A crystal with the wanted volume per atom among crystals that contain sulfur

Which of these 10 crystals that contain sulfur has a volume per atom of 21.87 Å³, within 0.20 Å³? I calculated the volume per atom one candidate at a time with SevenNet-0 in SevenNet.

Each candidate's mean atomic mass is already available. The list:

| candidate | structure | mean atomic mass (u) |
|---|---|---|
| Na2S | P6_3/mmc | 26.01 |
| InAgSeS | I2_12_12_1 | 83.43 |
| CdNiS2 | P3m1 | 58.81 |
| CuSbSO | R3m | 58.34 |
| Al2In2S5O | C2 | 45.99 |
| LiHS | Pcca | 13.34 |
| GaInS2 | I222 | 62.17 |
| Zn2SeS | Pmc2_1 | 60.45 |
| YPbPS | P4/mmm | 89.78 |
| Zn3CdHgS5 | R3m | 66.94 |

The choice leans on earlier results for crystals that contain sulfur, where a higher mean atomic mass has mostly meant a larger volume per atom. Starting with Zn3CdHgS5, the calculated volume per atom is 22.66 Å³. The result is above the target, so the next candidate should have a lower mean atomic mass. GaInS2 has 62.17 u and comes out at 23.92 Å³. With GaInS2, the result moved off target despite its mean atomic mass. The search goes on. To bring the value down, a crystal with a lower mean atomic mass is needed. Al2In2S5O, with 45.99 u, gives 18.43 Å³. A straight line through the last two results puts the target at a mean atomic mass of about 56.13 u. Among the remaining candidates, CuSbSO comes nearest, at 58.34 u. It gives 18.57 Å³. Too low. Going to a higher mean atomic mass, I picked Zn2SeS (60.45 u), which gives 21.91 Å³. That matches the target of 21.87 Å³, and the search is done after five runs.